Among 11 crystals of four elements, we seek one with an effective hole mass of 3.7 mₑ to within 0.1 mₑ, calculating the effective hole mass with r2SCAN in VASP for one candidate at a time. The crystal structures had previously been relaxed with PBEsol.

Previously computed values of the band gap are collected for all candidates in the following table.

```
candidate           band gap (eV)
LuNbSi2O8 (I-4m2)           3.258
Ba2ZrHfO6 (Fm-3m)           3.896
Sr2HfSnO6 (P4/m)            4.249
Zn2Ga2CdO6 (R3m)            0.704
Sc2InBN4 (R-3m)             1.656
AlCuAsCl (R3m)              1.547
Ba4Si3GeO12 (P1)            4.854
SrTiAl2O6 (R32)             2.120
AlBSbAs (R3m)               0.879
InBPN (R3m)                 0.305
K2LiBiCl6 (P4/mmm)          1.885
```

Previous results for crystals of four elements reveal a positive correlation: those with a larger band gap mostly exhibit a larger effective hole mass. This informs the order of evaluation.

The search starts with LuNbSi2O8, yielding 2.4 mₑ. With the value too low, a larger band gap is sought, and Ba4Si3GeO12 (4.854 eV) is selected. It returns 3.8 mₑ. This crystal therefore meets the criterion of 3.7 mₑ, and the search concludes after two runs.